This record addresses the following question: at which biaxial strain in the (001) plane does the mean nearest-neighbour distance of YbNiSb (half-Heusler) reach 2.694 Å, within 0.003 Å? The answer is determined by calculations with PBEsol in VASP. Calculations are available only at the following settings: -1.2, 0, +1.2 and +2.4 %.

The first run, at 0 %, gives 2.711 Å. As stretching a crystal usually moves its atoms apart, and the value obtained so far was too high, the search continued with -1.2 %. The result was 2.694 Å. As the result falls within the tolerance, the search is complete.